The target was a density of states near the Fermi level of 0.601 states/eV per atom, with a tolerance of 0.030 states/eV per atom, and the candidates were 12 films that contain tantalum. Each run used PBE in GPAW 26.7.0 and covered a single candidate.

Earlier calculations had given the mean nearest-neighbour distance for every candidate. These values are collected in the following table.

\begin{tabular}{lrrr}
\hline
candidate & crystal structure & film & mean nearest-neighbour distance (Å) \\
\hline
TaReSi4(110) & C2/m & 9.0 Å & 2.54 \\
TiTaSi2(010) & Immm & 4.5 Å & 2.59 \\
TaNbC(11-20) & P3m1 & 4.7 Å & 2.10 \\
TaNbC2(11-20) & P-6m2 & 6.1 Å & 2.11 \\
Ta2VSi6(001) & C222 & 13.0 Å & 2.55 \\
TaWMo2(110) & Heusler & 6.8 Å & 2.71 \\
TaV(100) & Cmmm & 9.6 Å & 2.63 \\
TaMo(110) & – & 9 Å, Mo at the surface & 2.66 \\
TaNbP2(11-20) & P-6m2 & 6.6 Å & 2.48 \\
Ti3Ta2NbC6(100) & C2/m & 9.3 Å & 2.14 \\
Ta5WC6(010) & Cmmm & 6.7 Å & 2.16 \\
TiTaNbC3(110) & I4mm & 6.7 Å & 2.14 \\
\hline
\end{tabular}

Among films that contain tantalum, earlier results showed that the density of states near the Fermi level was mostly higher where the mean nearest-neighbour distance was larger. The search followed this trend.

1. We began with TaWMo2(110) and obtained 1.108 states/eV per atom.
2. The last value exceeded the target, so Ta5WC6(010), with its smaller mean nearest-neighbour distance of 2.16 Å, was calculated next, giving 0.433 states/eV per atom.
3. The value lay below the target, so the search moved to a larger mean nearest-neighbour distance. For TaNbP2(11-20), with 2.48 Å, the calculation gave 0.623 states/eV per atom.

The value was close enough to 0.601 states/eV per atom, and the search stopped with this crystal.